The task is to find, among 10 crystals with the zinc-blende structure, one whose maximum zone-centre phonon frequency without LO shift equals 188.69 cm⁻¹ within 20.00 cm⁻¹. Calculations with LDA in CP2K 2026.2 are done one candidate at a time.

Earlier calculations give the bulk modulus for every candidate. The following table lists them.

| candidate | bulk modulus (GPa) |
|---|---|
| BN | 393.97 |
| ScN | 159.03 |
| GaN | 198.50 |
| HgTe | 46.50 |
| ZnSe | 71.46 |
| CdSe | 56.09 |
| GaAs | 73.54 |
| HgS | 65.02 |
| InAs | 59.46 |
| AlAs | 74.32 |

Earlier results for crystals with the zinc-blende structure show a pattern. Those with a higher bulk modulus mostly have a higher maximum zone-centre phonon frequency without LO shift. This guides the choice of candidates.

The search starts with AlAs, which gives 362.50 cm⁻¹.

Too high. We move to a lower bulk modulus and select HgTe, with 46.50 GPa. There the value is 118.66 cm⁻¹.

A straight line through the last two results puts the target at a bulk modulus of about 54.49 GPa. Of the remaining candidates, CdSe comes nearest, at 56.09 GPa. It gives 177.11 cm⁻¹.

With this result the target is met. The search ends here.